### Biaxial strain in the (10-10) plane needed for GaS (R-3m) to reach a target strain normal to the plane

Calculations with r2SCAN+D3(BJ) in VASP were run to find the biaxial strain in the (10-10) plane that brought the strain normal to the plane of GaS (R-3m) to −0.7 % within 0.1 %. The available runs covered -2, -1, +1 and +2 %, and nothing in between or beyond.

Run one was done at +1 % and gave −0.4 %. Because a crystal that is stretched in a plane usually gets thinner across it, and because the value so far was too high, the search continued with +2 %. This run gave −0.7 %. This satisfied the target value, −0.7 %, within the tolerance. The search was stopped after two runs.